### Tuning the density of WMoSi2Ge2 (Cm) by biaxial strain in the (010) plane

At what biaxial strain in the (010) plane is the density of WMoSi2Ge2 (Cm) equal to 9.21 g/cm³, within 0.03 g/cm³? We answer with r2SCAN runs in VASP. The available settings are limited to -1.2, 0, +1.2 and +2.4 %.

At 0 %, the first run gives 9.37 g/cm³. So far the result is too high, and stretching a crystal usually lowers its density. This points to +1.2 %, which gives 9.20 g/cm³. This lies within the tolerance, so the search ends after two runs.